# Search over pressure for a chosen volume per atom in Ta2O5 (I4/mmm)

Question: at which pressure does the volume per atom of Ta2O5 (I4/mmm) reach 18.30 Å³, within 0.06 Å³? Answered by calculations with PBEsol in Quantum ESPRESSO 7.5. Available settings for the runs: 0, 2.5, 5 and 10 GPa. No other values can be run.

Run 1, at 0 GPa, gives 18.65 Å³. With the value too high, 5 GPa is taken next, since pressure lowers the volume per atom. Obtained: 18.06 Å³.

A linear estimate gives about 3.0 GPa. Run at 2.5 GPa, nearest possible: 18.34 Å³. The target was 18.30 Å³, and this result is within tolerance. Done.